On the biaxial strain in the (001) plane required for a prescribed minimum direct gap of Al3InO6 (Cm)

This study seeks the biaxial strain in the (001) plane that brings the minimum direct gap of Al3InO6 (Cm) to 3.200 eV, within 0.008 eV, by means of PW91 calculations with VASP. The geometries used here were obtained from an earlier relaxation with PBE. The set of settings at which runs were possible comprises -1, -0.5, 0, +0.5 and +1 % and no others.

The first run, at 0 %, gives 3.336 eV. Because the value is too high and one run alone does not reveal which way to proceed, a second calculation at +0.5 % is carried out. It returns 3.272 eV. A linear estimate based on the last two runs places the target near +1.06 %. The closest available setting is +1 %, which yields 3.202 eV. With this result inside the tolerance, the search is complete after three runs in total.

The runs described above are listed below in the order in which they were carried out.

```
strain (%),minimum direct gap (eV)
0,3.336
0.5,3.272
1,3.202
```